Using VASP with PBEsol, we search for the thickness of a hydrogen-capped film with (0001) faces that gives Si (P6_3/mmc) a minimum direct gap of 1.238 eV, accepting any result within 0.030 eV of this value. The setup permits computations at 6.3, 9.5, 12.6 and 15.8 Å, and no further settings are included in the series.

We begin at 6.3 Å, where the calculation yields 1.678 eV. With the first run placed at the outermost setting and its result above the target, every remaining candidate lies on one side. The next step is 9.5 Å, and it gives 1.386 eV.

The change moved the value toward the target without reaching it. The next run is therefore made further on, at 12.6 Å, and yields 1.249 eV. That is close enough to the target, so the search stops at this point, having taken three runs.